Search among crystals that contain cadmium for a given longitudinal speed of sound

The task is to find which of 10 crystals that contain cadmium has a longitudinal speed of sound of 3.121 km/s, within 0.050 km/s. Single-candidate runs with PET-OMAD-S in UPET 0.3.1 are used. Earlier calculations give the following values of the mean nearest-neighbour distance for the candidates.

| candidate | structure | mean nearest-neighbour distance (Å) |
|---|---|---|
| CsRbCd8As6 | P2/m | 2.783 |
| Zn2Cd2TeSeS2 | P-42_1m | 2.472 |
| Cd2Pb2TeSe2S | Pc | 2.796 |
| CdHg5Te6 | P31m | 2.818 |
| CdCO3 | R-3c | 1.492 |
| Ca3CdHg2 | P-3m1 | 3.200 |
| Cd3PbSe4 | Pm-3m | 2.878 |
| Zn2Cd2TeSe2S | P2 | 2.468 |
| ZnCd4Se4S | Cm | 2.523 |
| ZnCd2Hg2S5 | Cm | 2.447 |

In earlier results for crystals that contain cadmium, mean nearest-neighbour distance and longitudinal speed of sound mostly move in opposite directions, with a larger mean nearest-neighbour distance corresponding to a lower longitudinal speed of sound. Candidates are chosen accordingly.

The search begins with ZnCd4Se4S, for which the calculated longitudinal speed of sound is 3.763 km/s. Above target, so the next choice is Cd3PbSe4, with a larger mean nearest-neighbour distance of 2.878 Å. It yields 3.668 km/s. The result is too high. Ca3CdHg2, with a larger mean nearest-neighbour distance of 3.200 Å, follows and gives 3.124 km/s. This is within the tolerance of the target, so this crystal is the one sought.